The task is to find the pressure that brings the band gap of Li2Se (antifluorite) to 2.72 eV, within 0.01 eV, using PBEsol in GPAW. Our options for the calculation are 0, 2, 4, 6 and 8 GPa. Any answer has to be one of these.

At 0 GPa, the first calculation comes out at 2.82 eV.

Look at where we started: an end of the range, and the value was already too high. Only one direction is left, so we go to 2 GPa, which gives 2.77 eV.

A linear estimate from the last two runs points to about 4.0 GPa. Taking the nearest available setting, 4 GPa, we get 2.72 eV.

That is within the tolerance, so we stop.

All the runs just described are collected below, in the order they were carried out.

| pressure (GPa) | band gap (eV) |
|---|---|
| 0 | 2.82 |
| 2 | 2.77 |
| 4 | 2.72 |